We search 11 films with (100) faces that contain germanium for a work function of 4.512 eV, within 0.030 eV. One candidate is calculated at a time, with PBEsol in the unnamed code.

The table lists the mean nearest-neighbour distance of each candidate from earlier calculations.

```
candidate        crystal structure                     film  mean nearest-neighbour distance (Å)
LaCuAuGe2(100)               I-4m2                    6.4 Å                               2.6308
Ni4PdSi2Ge(100)                  –   9 Å, Pd at the surface                               2.2995
YRh2Ge2(100)                I4/mmm                    4.1 Å                               2.4713
PdPtGe2(100)                Pmn2_1                    7.3 Å                               2.4606
ThCu2Ge2(100)               I4/mmm                    4.1 Å                               2.5006
Ti2Si3Ge(100)                   C2                    6.3 Å                               2.5365
WGeSn(100)                    C2/m                    4.3 Å                               2.7327
Co3PtGe4(100)                    –  11 Å, Pt at the surface                               2.3605
Ni2SiGe(100)                  P2_1                    4.6 Å                               2.3281
ThRu2Ge2(100)               I4/mmm                    8.5 Å                               2.5480
IrGeP(100)                  Pmn2_1                   10.1 Å                               2.3359
```

Among films with (100) faces that contain germanium, a larger mean nearest-neighbour distance mostly goes with a smaller work function. Earlier results show this, and the search uses it.

1. The search begins with ThCu2Ge2(100), which gives 4.243 eV.
2. This is too low. So a crystal with a smaller mean nearest-neighbour distance is next: Co3PtGe4(100), with 2.3605 Å. It gives 5.167 eV.
3. By a straight line through the last two points, the target lies at a mean nearest-neighbour distance near 2.4598 Å. We pick PdPtGe2(100), with 2.4606 Å. It gives 4.690 eV.
4. A straight line through the last two results points to a mean nearest-neighbour distance of about 2.4980 Å. So YRh2Ge2(100), with 2.4713 Å, is next. This gives 4.429 eV.

After four runs, the search stopped without a hit. The expected range for the mean nearest-neighbour distance is 2.4606 Å to 2.4713 Å. This follows from the results and the rule used to pick candidates. No untried candidate is inside this range. The best result was 4.429 eV, for YRh2Ge2(100).